This search goes through 12 crystals that contain tin to find a mean nearest-neighbour distance of 2.846 Å, within 0.040 Å. We calculate the mean nearest-neighbour distance with PBEsol in Quantum ESPRESSO for one crystal at a time. The table below lists the mean atomic mass of each candidate, which is already known:

```
candidate    structure  mean atomic mass (u)
BaSnS3        P6_3/mmc                  70.4
Ti2AlSn       P6_3/mmc                  60.4
Si5GeSn2            Cm                  56.3
GeSn2C           P-4m2                  80.5
Sn2TeSe         P4/mmm                 111.0
BaSnO3             R-3                  60.8
Pd3Sn       Cu3Au type                 109.5
SnSiO4            Pmmm                  35.1
Si3Ge2Sn          P3m1                  58.0
Ge2SnN4             Pm                  45.7
GeSn              F222                  95.7
BaZrTiSnO6       F-43m                  49.1
```

Among crystals that contain tin, a higher mean atomic mass mostly goes with a larger mean nearest-neighbour distance, as earlier results show. The search uses this to choose its candidates. The search starts with SnSiO4, whose mean nearest-neighbour distance comes out as 1.878 Å. This is too low, so the next candidate has a higher mean atomic mass: GeSn, with 95.7 u. It gives 2.776 Å. Joining the last two results by a straight line, we expect the target at a mean atomic mass of about 100.4 u. Pd3Sn, at 109.5 u, lies nearest and gives 2.811 Å. The crystal thus fulfils the condition, and the search ends after three runs.